Which isotropic strain gives Eu (bcc) a shortest interatomic distance of 3.782 Å? We accept any result within 0.010 Å. To find out, we run PBE calculations in the unnamed code. Keep in mind that only a few settings are available. They are -4.41, -3.65, -0.63, 0 and +2.62 %.

Let us start with 0 %. The result is 3.801 Å. The current value is too high. Here the physics helps, since stretching the lattice lengthens the bonds. The next setting is therefore -3.65 %. It gives 3.662 Å. The last two runs define a straight line. That line hits the target near -0.50 %. We run at -0.63 %, the nearest setting, and obtain 3.777 Å. The result is close enough to the target of 3.782 Å. We can stop the search now.